### Using pressure to adjust the lattice parameter c of Bi5Sb3 (R3m)

The question is this. At which pressure does the lattice parameter c of Bi5Sb3 (R3m) reach 11.446 Å, within 0.040 Å? We answer it with calculations using r2SCAN+rVV10 in the unnamed code. The available settings are limited to 0, 1.5, 3 and 4.5 GPa. Other settings cannot be computed.

We start at 0 GPa. The result is 11.809 Å.

Here the result is too high. Since pressure usually shortens the lattice parameters, we can tell where to look rather than guess. The next run uses 1.5 GPa, and it yields 11.518 Å.

The change helped, yet the target is still ahead. The next run, at 3 GPa, yields 11.314 Å.

The search ends without a match. The results for 1.5 GPa and 3 GPa bracket 11.446 Å, yet neither falls within the tolerance. We keep 1.5 GPa as the closest, at 11.518 Å. A linear estimate places the target near 2.0 GPa.